This part of the work searches over thickness of a film with (100) faces for SiO2 (rutile) until its ionisation energy matches 8.92 eV to within 0.02 eV, using revTPSS calculations in VASP. All geometries come from an earlier relaxation with r2SCAN. Runs are only possible at 4.2, 6.3, 8.4 and 10.5 Å.

The first run, at 6.3 Å, gives 8.76 eV. This falls short of the target, and a single run gives no direction, so we added a run at 4.2 Å. The result is 8.92 eV. We are now within the tolerance of the target, so no further runs are needed. In total the search took two runs.